Search among crystals of space group P-3m1 for a target mean nearest-neighbour distance

Which of 8 crystals of space group P-3m1 has a mean nearest-neighbour distance of 2.242 Å, within 0.020 Å? Candidates are calculated one at a time with PET-OMat-S in UPET 0.3.1. The candidates and their known mean atomic masses are listed below.

| candidate | mean atomic mass (u) |
|---|---|
| ZrHfMoN3 | 68 |
| Zr4Sn2CN | 79 |
| BaMg2As2 | 67 |
| Ti4BS2N | 35 |
| LiAgB2C2 | 27 |
| Ti2CrCN2 | 31 |
| Ti4NbCrN6 | 35 |
| Rb2ZrF6 | 42 |

Earlier results are available for crystals of space group P-3m1. They show that the mean nearest-neighbour distance mostly rises with the mean atomic mass, so a higher mean atomic mass points to a larger mean nearest-neighbour distance. This guides the selection.

Starting with BaMg2As2, the result is 2.853 Å. Since the value is too high, LiAgB2C2 is taken next for its lower mean atomic mass of 27 u. The result is 1.918 Å. From a straight line through the last two results, the target lies at a mean atomic mass of about 41 u. The next candidate is Rb2ZrF6, with 42 u. Its result is 2.240 Å. The crystal therefore meets the target. No further candidates were examined.